### Density of Ta2Co (I4/mcm) as a function of share of Co replaced by Ni

Calculations with PET-OMat-S in UPET are used to find the share of Co replaced by Ni at which Ta2Co (I4/mcm) has a density of 14.968 g/cm³, within 0.004 g/cm³. Runs are possible only at the following settings: 0, 25, 50, 75 and 100 %.

A value of 14.930 g/cm³ results from the initial run at 75 %.

The value lies below the target. To establish the direction, a further run is made at 25 %, which gives 14.967 g/cm³.

The result is close enough to 14.968 g/cm³, so the search is ended. In total, two runs were made.